The aim is to find the thickness of a film with (001) faces that gives WMo (Imma) a mean nearest-neighbour distance of 2.7081 Å, within 0.0060 Å. This is worked out with a series of calculations using PBE in CP2K. The possible settings are 4.4, 8.9, 13.3 and 17.8 Å. Runs at other values are not an option.

We start at 8.9 Å and get 2.6772 Å.

It is too low so far, but one run alone cannot tell us which way to move. A second run at 17.8 Å gives 2.7096 Å.

That is within the tolerance, so the search ends here after two runs.